A target elastic constant C11 among crystals that contain calcium

Which of 10 crystals that contain calcium has an elastic constant C11 of 356.00 GPa, within 6.00 GPa? Candidates are calculated one at a time, using PBEsol in the unnamed plane-wave code.

Each candidate has a formation energy from earlier calculations. These are listed below.

```
candidate           formation energy (eV/atom)
CaRu2O6 (P-31m)                         −1.501
Ca3La3CdPb (R-3m)                       −0.224
Ca3Ag3AsP2 (P-62m)                      −0.816
Ca2SiGeO6 (Fm-3m)                       −2.622
CaSn3Se3S (Pm-3m)                       −0.851
CaCdBiF (P4/nmm)                        −1.610
Ca3La3Pb2 (R-3m)                        −0.380
Ca2AuBrO2 (R-3m)                        −2.114
BaCa3Sb2O (I4mm)                        −1.684
Ca4As2O (I4/mmm)                        −1.760
```

For crystals that contain calcium, formation energy and elastic constant C11 tend to move in opposite directions. Earlier results show a higher formation energy mostly paired with a lower elastic constant C11. This steers the choice.

The opening candidate, Ca3La3Pb2, yields 76.27 GPa. That is too low. The next candidate has a lower formation energy: Ca2SiGeO6, at −2.622 eV/atom. It gives 359.75 GPa. This is the crystal that was looked for. The search took two runs.